## Searching crystals of space group P4/mmm for a wanted density of states near the Fermi level

The question is which of 14 crystals of space group P4/mmm has a density of states near the Fermi level of 0.25 states/eV per atom, within 0.02 states/eV per atom. The density of states near the Fermi level is calculated with r2SCAN+rVV10 in VASP, one candidate at a time.

For each candidate, the mean nearest-neighbour distance is known from previous calculations:

\begin{tabular}{lr}
\hline
candidate & mean nearest-neighbour distance (Å) \\
\hline
ZrHfC2 & 2.33 \\
NbWMo2 & 2.76 \\
InAu & 2.90 \\
HfGeN2 & 2.26 \\
ZnCdO2 & 2.10 \\
GaAgO2 & 2.06 \\
HfTiC2 & 2.24 \\
Sr2HfRuO6 & 2.16 \\
Al2Cu & 2.49 \\
NiRu & 2.57 \\
InNiAu2 & 2.84 \\
FeNi & 2.50 \\
TaNbSi2 & 2.56 \\
NbCo2Ni & 2.55 \\
\hline
\end{tabular}

In earlier results for crystals of space group P4/mmm, the density of states near the Fermi level was mostly higher where the mean nearest-neighbour distance was larger. I took this as the guide for the search.

I started with Sr2HfRuO6. Its density of states near the Fermi level comes out as 0.16 states/eV per atom. Below the target. HfTiC2 has a larger mean nearest-neighbour distance, 2.24 Å, and gives 0.13 states/eV per atom. Contrary to expectation from mean nearest-neighbour distance, the result for HfTiC2 lies further from the target. The search continues with another candidate. Since the value is too low, the next choice is ZrHfC2, whose mean nearest-neighbour distance is larger at 2.33 Å. The result is 0.12 states/eV per atom. Against the rule of thumb, ZrHfC2 moved the value away from the target. The mean nearest-neighbour distance evidently does not decide alone. I continued from there. Since the value is too low, the next choice is Al2Cu, whose mean nearest-neighbour distance is larger at 2.49 Å. The result is 0.26 states/eV per atom. So this crystal is the one that was wanted, and no further candidates need to be checked.